The band gap of GaAlP2 (R3m) is to reach 1.246 eV, within 0.010 eV, by a suitable choice of shear strain between [0001] and [1-100]. Calculations with GLLB-SC in GPAW find it. The geometries come from an earlier relaxation with another method, PBEsol. Only the settings 0, +1.2, +2.4 and +3.6 % can be used for runs.

Start at 0 %: the result is 1.292 eV. Since the first run sat at the end of the range and came out too high, the search can move in one direction only. Step: +2.4 %, giving 1.178 eV.

The last two runs, joined by a straight line, meet the target at about +1.0 %. At +1.2 %, the nearest setting, the result is 1.248 eV. The result meets the target 1.246 eV within the tolerance, so no further run is needed.

The complete sequence of runs is given in the table that follows.

| strain (%) | band gap (eV) |
|---|---|
| 0 | 1.292 |
| 2.4 | 1.178 |
| 1.2 | 1.248 |